**Crystals that contain barium: selection by elastic constant C11**

Calculations with SevenNet-0 in SevenNet, made for one candidate at a time, are used to identify which of 13 crystals that contain barium has an elastic constant C11 of 124 GPa, within 10 GPa. For each candidate, the mean nearest-neighbour distance is known from earlier calculations and is given here.

| candidate | structure | mean nearest-neighbour distance (Å) |
|---|---|---|
| BaPbI2F2 | R-3m | 3.0037 |
| BaSrRu2O6 | Fm-3m | 2.1793 |
| BaInH3 | cubic perovskite | 2.3340 |
| Ba3SiS | Pm-3m | 3.1847 |
| BaCo2AsP | I4mm | 2.4586 |
| BaPbSeS | R3m | 3.1313 |
| KBaI2Br | P4/mmm | 3.4862 |
| BaHfAl2O6 | P4/mmm | 2.0084 |
| Ba2Hf3PbO9 | P4/mmm | 2.2616 |
| BaZrO2 | R3m | 2.1995 |
| Ba3V2CdO9 | P-3m1 | 2.1021 |
| BaSrTiRuO6 | P4/mmm | 2.1482 |
| BaSrZrNbO6 | P4mm | 2.2382 |

Earlier results for crystals that contain barium show that those with a larger mean nearest-neighbour distance mostly have a lower elastic constant C11, and this guides the choice.

First in line is BaPbSeS. Its calculated elastic constant C11 is 55 GPa. Since the result falls short of the target, the next candidate is BaPbI2F2, with a smaller mean nearest-neighbour distance of 3.0037 Å. Its result is 49 GPa. For BaPbI2F2, the result departs from the target instead of approaching it, so the mean nearest-neighbour distance alone does not decide the outcome. The search goes on. Because the last result is too low, BaCo2AsP is chosen next for its smaller mean nearest-neighbour distance, 2.4586 Å. It yields 130 GPa. That crystal meets the target of 124 GPa, and the search stops here.